## Search over biaxial strain in the (100) plane for a target strain normal to the plane in ZrTiSi2 (P2_1/m)

We have been determining, by calculation with PET-OMat-S in UPET 0.3.1, which biaxial strain in the (100) plane gives ZrTiSi2 (P2_1/m) a strain normal to the plane of -0.248 % to within 0.050 %. Our runs are restricted to -1, -0.5, +0.5 and +1 %, which means any answer must come from among these points.

At +1 %, the first calculation returned -0.510 %. The value obtained so far was too low, and since a crystal that is stretched in a plane usually gets thinner across it, the search moved to -0.5 %, which gave 0.266 %. The last two runs, joined by a straight line, point to about +0.49 %. At +0.5 %, the nearest setting we could use, the calculation gave -0.258 %. Since this is within the tolerance, the search was complete.